This search asks which of 15 crystals of space group P-3m1 reaches a band gap of 5.675 eV, with a tolerance of 0.200 eV. The calculations use HSEsol in VASP and treat the candidates one by one. The geometry of each crystal was taken from a previous relaxation, which used r2SCAN as its method. The table below gives the mean atomic mass of each candidate, a value we already know before the search begins.

| candidate | mean atomic mass (u) |
|---|---|
| YScAl2O6 | 28.38 |
| Ca3SeO2 | 38.53 |
| SiGe | 50.36 |
| K3MgCd2F9 | 35.83 |
| LaYAl2O6 | 37.78 |
| Y2O3 | 45.16 |
| Si5Ge | 35.51 |
| Be2HgP2 | 56.11 |
| Sr3SeO2 | 62.30 |
| Cd3SeO2 | 74.70 |
| K2TiF6 | 26.67 |
| TiTl2F6 | 63.40 |
| GeSn | 95.67 |
| W2MoO9 | 50.64 |
| HgPb2Te3 | 166.30 |

Earlier results for crystals of space group P-3m1 show that those with a higher mean atomic mass mostly have a smaller band gap, and we can use this to guide our choice.

1. For GeSn, the first candidate, the result is 0.000 eV.
2. That falls short of the target, so we move to a lower mean atomic mass and calculate K2TiF6 (26.67 u). The result is 7.092 eV.
3. Estimate by straight line: mean atomic mass ≈ 40.46 u. Next Ca3SeO2 (38.53 u): 2.263 eV.
4. A linear estimate from the last two results gives a mean atomic mass of about 30.15 u. The closest remaining candidate is YScAl2O6, at 28.38 u. The result is 5.551 eV.

So this is the crystal we were looking for, with a result close enough to 5.675 eV. The search took four runs.